This entry records a search for the biaxial strain in the (0001) plane at which AlBPN (P-6m2) has a minimum direct gap of 0.90 eV, to within 0.01 eV. All runs use revPBE+D3 in GPAW. The crystal structures were relaxed beforehand with PBE+D3(BJ). No settings other than -2.4, -1.6, -0.8 and 0 % could be computed in this series.

At 0 %, the result was 0.81 eV. Because the first run was made at the extreme setting and its result was too low, the search can proceed in one direction only. The run at -0.8 % followed and gave 0.84 eV.

A linear estimate from the last two results places the target near -2.40 %. The run at -2.4 %, the closest setting available, gave 0.90 eV. This result falls within the accepted tolerance around the target of 0.90 eV. No further setting was tested.

The runs described above are listed below in the order in which they were carried out.

```
strain (%),minimum direct gap (eV)
0,0.81
-0.8,0.84
-2.4,0.90
```